**Finding the right pressure for a chosen lattice parameter a in CuBiS2 (P3m1)**

At which pressure does the lattice parameter a of CuBiS2 (P3m1) reach 3.6649 Å, to within 0.0100 Å? Calculations with PET-MAD-S 1.6 in UPET can answer that. The calculations can only be run at a fixed set of settings: 0, 2, 4 and 6 GPa.

At 0 GPa, the starting point, the result is 3.9138 Å. It is well established that pressure usually shortens the lattice parameters. Given that the current value is too high, 2 GPa is the natural next choice, and it yields 3.8268 Å. Going by a straight line through the last two runs, the target should be near 5.7 GPa. The nearest setting, 6 GPa, produces 3.6662 Å. With that, the target of 3.6649 Å is met within the tolerance after three runs.